This section searches 10 platinum-doped crystals for one whose change in volume per atom is −0.57 %, within 0.10 %. Each candidate is calculated separately with PBE in the unnamed code. For each candidate, the distance to the site's neighbours has been determined in earlier calculations:

| candidate | crystal structure | defect | mean distance to neighbours (Å) |
|---|---|---|---|
| CuAu4 | R-3m | Pt-doped, cell of 35 atoms | 2.91 |
| Fe2Ni | I4/mmm | Pt-doped, −2% biaxial strain in the (001) plane, cell of 27 atoms | 2.57 |
| Al4CuIr | R-3m | Pt-doped, cell of 24 atoms | 2.57 |
| LuCu5 | F-43m | Pt-doped, cell of 24 atoms | 2.56 |
| Os | hcp | Pt-doped, cell of 36 atoms | 2.75 |
| CoSi | CsCl type | Pt-doped, cell of 32 atoms | 2.53 |
| CoNiSi3Ge | R3m | Pt-doped, cell of 24 atoms | 2.49 |
| FeNi4 | I4/m | Pt-doped, cell of 30 atoms | 2.56 |
| NiPdSi | P-62m | Pt-doped, cell of 27 atoms | 2.42 |
| NiPdSi2 | P2_1/m | Pt-doped, cell of 32 atoms | 2.64 |

Previous results for platinum-doped crystals show distance to the site's neighbours and change in volume per atom varying in opposite directions in most cases, those with a larger distance to the site's neighbours having a smaller change in volume per atom. This was used to direct the search.

The search begins with Pt-doped CoNiSi3Ge, which gives 2.81 %.

To lower the result, a candidate with a larger distance to the site's neighbours is selected: Pt-doped CuAu4 (2.91 Å), giving −0.53 %.

As the result lies within the tolerance, the search ended with this crystal.